We want to know the pressure for which the change in volume per atom of Hg2PF (R3m) comes to -4.15 % within 1.00 %. Calculations with PBEsol, carried out in VASP, will tell us. The set of possible settings is fixed: runs can be made at 1.5, 3, 4.5 and 6 GPa, but not at any other value.

Our first run is at 6 GPa, and it comes out at -25.11 %. Run one took an extreme setting and fell short. Settings on one side are all that is left. Trying 4.5 GPa gives -23.45 %.

We are closer now, but not yet there, so we continue in the same direction to 3 GPa and obtain -21.59 %. Since the last step helped but fell short, we take a further step to 1.5 GPa. The result is -4.15 %. This result is within the tolerance, which completes the search.

The following table gathers the runs just described, keeping the order in which they were done.

```
pressure (GPa)  change in volume (%)
6                             -25.11
4.5                           -23.45
3                             -21.59
1.5                            -4.15
```